At which strain along [100] under uniaxial stress does the volume per atom of NiWO4 (P2/c) reach 11.31 Å³, within 0.01 Å³? I answer this question with calculations using SevenNet-l3i5 in SevenNet. Calculations are available only at the following settings: 0, +1, +2 and +3 %.

The run at 0 %, with which I began, gives 11.24 Å³.
The value so far is too low. Since stretching a crystal usually gives it more volume, I move to +2 %, which gives 11.33 Å³.
Since the target is bracketed by the runs at 0 % and +2 %, the next run was at +1 %, between the two. The result is 11.28 Å³.
Between +1 % and +2 %, which are adjacent among the available settings, the result passes through 11.31 Å³, but neither setting gives a value within the tolerance. I therefore report +2 % as the closest, with 11.33 Å³. Linear interpolation places the target at about +1.6 %.